The task was to determine at which biaxial strain in the (0001) plane TiNbTeSe3 (P3m1) has a density of 6.30 g/cm³ to within 0.01 g/cm³. I answered it with rev-vdW-DF2 runs in VASP 6.6.1. My runs are restricted to a fixed set of settings, namely -1.5, -0.75, 0, +0.75 and +1.5 %.

At 0 %, the first result was 6.18 g/cm³. So far the result is too low. It is known that stretching a crystal usually lowers its density. On that basis I continued with -1.5 %, which gave 6.31 g/cm³. The result lies within the tolerance of the target, so no further runs are needed. Interpolating between the runs, exactly 6.30 g/cm³ would be reached at about -1.385 %.